We search 13 crystals of space group I4_1md for a volume per atom of 14.1 Å³ within 0.2 Å³, calculating each candidate separately with PBEsol in VASP. Each candidate comes with a known mean atomic mass, listed below.

```
candidate  mean atomic mass (u)
ZrTiO4                     33.8
NbSiO4                     30.8
WSiO4                      46.0
WGeO4                      53.4
IrWO4                      73.3
IrSnO4                     62.5
BaSrS3                     64.2
HfSiO4                     45.1
HfVO4                      48.9
MoP                        63.5
TaVO4                      49.3
ZrTaO4                     56.0
WSnO4                      61.1
```

For crystals of space group I4_1md, earlier results link a higher mean atomic mass to a larger volume per atom in most cases, and the choice of the next candidate follows this trend. The search begins with WSnO4, which gives 12.4 Å³. That is too low, so the next candidate has a higher mean atomic mass: BaSrS3, at 64.2 u. It gives 26.3 Å³. From a straight line through the last two points, the target lies at a mean atomic mass near 61.5 u. The nearest remaining crystal, IrSnO4 at 62.5 u, returns 11.4 Å³. The result falls short of the target. We pick MoP, with a higher mean atomic mass of 63.5 u, and obtain 14.2 Å³. That matches the target of 14.1 Å³ within the tolerance, and the search ends after four runs.